Finding the biaxial strain in the (0001) plane that gives TiO2 (P3_221) a chosen minimum optical phonon frequency

Target: a minimum optical phonon frequency of 71.22 cm⁻¹ for TiO2 (P3_221), within 3.00 cm⁻¹. The setting to vary is the biaxial strain in the (0001) plane. All runs use PET-OMAD-S in UPET. Only -1.6, -0.8, 0, +0.8 and +1.6 % can be used. Other settings are not available for runs.

The search starts at 0 %. The result is 32.38 cm⁻¹. The value is too low. With only one run, the right direction is unclear. The second run, at +1.6 %, gives 69.31 cm⁻¹. The result meets the target of 71.22 cm⁻¹ within the tolerance. The search stops after two runs.